### Which biaxial strain in the (0001) plane puts the volume per atom of GaInSbN (R3m) where I want it

Target for GaInSbN (R3m): a volume per atom of 21.581 Å³, within 0.030 Å³. I change the biaxial strain in the (0001) plane and calculate each setting with PBEsol in Quantum ESPRESSO 7.5. For this, I am restricted to runs at 0, +0.8, +1.6 and +2.4 %.

First setting tried: 0 %. Result: 21.355 Å³. The current value is too low, and stretching a crystal usually gives it more volume. That points me to +0.8 %, which came out at 21.574 Å³. Close enough to 21.581 Å³. Search done.